We look for the strain along the line at right angles to a shortest lattice vector under uniaxial stress that brings the band gap of Ga4SeS3 (single layer) to 2.566 eV. A deviation of 0.010 eV is allowed. The method is r2SCAN, in GPAW. Runs are possible only at -1.6, -0.8, 0, +0.8 and +1.6 %.

The first run is at 0 %. It gives 2.720 eV. This is above the target. With only one run, the direction is unclear. So we also run at +1.6 %. The result is 2.566 eV. This is within the tolerance. The search ends.